### Search among crystals of three elements for a target density

The question was which of 9 crystals of three elements had a density of 5.8 g/cm³, within 0.2 g/cm³. It was answered by r2SCAN calculations in VASP 6.6.1, one candidate after another.

Each candidate's mean atomic mass was known beforehand, as listed here.

| candidate | structure | mean atomic mass (u) |
|---|---|---|
| AlCu2Ru | Heusler | 64 |
| CsAsTe2 | P4/mbm | 116 |
| ZnCdO2 | P-6m2 | 52 |
| TlSbF8 | Amm2 | 48 |
| BaCuO2 | Pmma | 58 |
| KMgH3 | cubic perovskite | 13 |
| ZnCr2O4 | spinel | 33 |
| Al2Cu5Pt | R-3m | 71 |
| Bi2TeO6 | Cmce | 71 |

In earlier results for crystals of three elements, those with a higher mean atomic mass mostly also had a higher density, and this trend guided the search.

The search started from Bi2TeO6, which gave 8.8 g/cm³. To bring the value down, a lower mean atomic mass was needed. ZnCr2O4, with a mean atomic mass of 33 u, came next and gave 5.3 g/cm³. The straight line through the two latest results met the target at a mean atomic mass of about 38 u, and TlSbF8, at 48 u, was the nearest candidate left. It gave 5.8 g/cm³. The value was within the tolerance, so this crystal was taken as the result of the search.